The question was what number of layers brings the ionisation energy of GaSe (P6_3/mmc) to 5.25 eV, give or take 0.03 eV. I searched for the answer with PBE+D3(BJ) in GPAW. Runs are possible only at 1, 2, 3 and 4 layers.

I began with 1 layer, which gave 5.86 eV. The value from my first run was too high, and that run had used the last setting available in that direction. That left one side only, so I tried 2 layers and got 5.49 eV.

I was heading the right way but hadn't reached the target, so I tried 3 layers next. The result was 5.33 eV. Still not far enough, so I pushed on to 4 layers, which gave 5.24 eV. That falls within the tolerance, so I did not need further runs. It took four runs in all.